We want to find the biaxial strain in the (001) plane at which Al5B2P7 (Imm2) has a volume per atom of 18.2 Å³, give or take 0.1 Å³. To do so, we run calculations with PBEsol in VASP 6.6.1. Only the following settings can be computed: -1.5, 0, +1.5 and +3 %.

Starting at 0 %, the calculation returns 17.6 Å³.

The value so far is too low. Since stretching a crystal usually gives it more volume, the next setting to try is +3 %, on the side this points to. It gives 18.2 Å³. With this, the target of 18.2 Å³ is met within the tolerance, and no further runs are needed.